For KSn3P3 (Pnma), the strain along [010] under uniaxial stress is sought that brings the mean nearest-neighbour distance to 2.648 Å, within 0.001 Å, using PET-MAD-S 1.6 calculations in UPET 0.3.1. The accessible settings are limited to -3.6, -2.4, -1.2 and 0 %.

The first run, at 0 %, gives 2.659 Å. The value so far is too high. Since stretching a crystal usually moves its atoms apart, the next run uses −1.2 %, which gives 2.656 Å. By a linear estimate the target lies at about −4.4 %. The run at −3.6 %, the nearest setting, gives 2.648 Å. This is within the tolerance, so the search ends.

The runs, in the order performed, are as follows.

\begin{tabular}{lr}
\hline
strain (\%) & mean nearest-neighbour distance (Å) \\
\hline
0 & 2.659 \\
-1.2 & 2.656 \\
-3.6 & 2.648 \\
\hline
\end{tabular}